### Selecting one of the crystals of space group I4/mmm by shear modulus

The aim was to find, among 13 crystals of space group I4/mmm, one whose shear modulus is 114 GPa to within 5 GPa. I used PBE in GPAW 26.7.0 and calculated one candidate at a time. The following table shows, for every candidate, the formation energy known from earlier calculations.

```
candidate    formation energy (eV/atom)
WMo2                            −0.0052
Sc2SeO2                         −2.8739
VAl3                            −0.2910
TaMo2                           −0.1657
TaAl3                           −0.3177
NbRe2                           −0.0236
Na2Li4CdCl8                     −1.6825
NaYBi                           −0.5891
K5Ca2P3                         −0.5340
Nb2Mo                           −0.1005
NbW2                            −0.0674
Sr4As2O                         −1.5992
Ga3SbS4                         −0.2944
```

For crystals of space group I4/mmm, earlier results indicate that a higher formation energy mostly goes with a higher shear modulus, and I chose the candidates with this in mind.

I started with Ga3SbS4, which gives 23 GPa. The result lies below the target, so the next candidate was WMo2, with a higher formation energy of −0.0052 eV/atom. Its result is 129 GPa. The linear estimate from the last two results is a formation energy of about −0.0461 eV/atom. Among the remaining crystals, NbW2 with −0.0674 eV/atom is nearest, and its result is 115 GPa. This crystal is the one I was looking for.